### Co3Si2Ge (Cmmm): solving for the biaxial strain in the (010) plane at a wanted strain normal to the plane

For Co3Si2Ge (Cmmm), I searched for the biaxial strain in the (010) plane that gives a strain normal to the plane of 1.557 % within 0.300 %, using PET-OMat-S in UPET 0.3.1. Only -2, -1, +1 and +2 % can be run, and nothing in between.

Starting at +2 % gives -2.531 %.

Current result: too low. A crystal that is stretched in a plane usually gets thinner across it, so the correction points one way, and -1 % is the next run. It gives 1.355 %. The target was 1.557 %, and this result is within the tolerance, which ends the search.